## Tuning the mean nearest-neighbour distance of Nb (bcc) by share of Nb replaced by Ta

My aim in this section is to find the share of Nb replaced by Ta at which Nb (bcc) attains a mean nearest-neighbour distance of 2.8697 Å, to within 0.0005 Å. The calculations were done with r2SCAN, using VASP 6.6.1. Calculations are available only at the following settings: 0, 25, 50, 75 and 100 %.

At 75 %, the starting point, the result is 2.8679 Å.

As the value is too low and its dependence on the setting is not yet known, I made a second run at 100 %. It gives 2.8661 Å.

A linear estimate from the last two results places the target near 50 %. I therefore ran at 50 %, the closest setting available, which gives 2.8697 Å.

The result falls within the tolerance, and three runs were enough to reach it.